Which of 8 crystals of space group P-6m2 has a band gap of 0.421 eV, within 0.030 eV? The band gap is calculated for one candidate at a time with PBE+D3(BJ) in ABINIT. Earlier calculations give the formation energy of each candidate. They are listed below.

| candidate | formation energy (eV/atom) |
|---|---|
| Al2B2PN3 | -0.314 |
| Al2B2As3P | 0.399 |
| GaInSe2 | -0.497 |
| GaBPN | -0.073 |
| Al4PN3 | -0.091 |
| In2PN | 0.728 |
| ZnSnN2 | 0.726 |
| B4PN3 | -0.262 |

Earlier results for crystals of space group P-6m2 show that a higher formation energy mostly goes with a smaller band gap. This guides the choice of candidates.

1. The search starts with Al2B2As3P. The result is 0.000 eV.
2. The result is below the target. The next candidate should have a lower formation energy. Al4PN3, at -0.091 eV/atom, gives 0.973 eV.
3. Above the target. The search turns to GaBPN, whose formation energy is -0.073 eV/atom, a higher value. Its result is 0.707 eV.

Search closed without a match after three runs. The results so far and the search rule put the wanted formation energy between -0.073 eV/atom and 0.399 eV/atom. No untried candidate has a formation energy in that interval. The closest result was that of GaBPN, at 0.707 eV.